A mean nearest-neighbour distance of 2.3333 Å, within 0.0008 Å, is targeted for Zn6SeS5 (P3m1) by varying the biaxial strain in the (0001) plane. All runs were made in LAMMPS with Stillinger-Weber. Runs can only be performed at the following settings: -3, -2, -1 and 0 %.

The initial run was done at 0 % and yields 2.3494 Å. The value so far is too high. Since stretching a crystal usually moves its atoms apart, the next run uses −1 %, which gives 2.3485 Å. The change was in the right direction but too small, so the next run was made further on, at −2 %. This gives 2.3412 Å. The linear estimate based on the last two points is about −3.1 %. Since −3 % is the nearest setting that can be used, it was run next and yields 2.3337 Å. The result is close enough to the target of 2.3333 Å, and four runs were needed in total.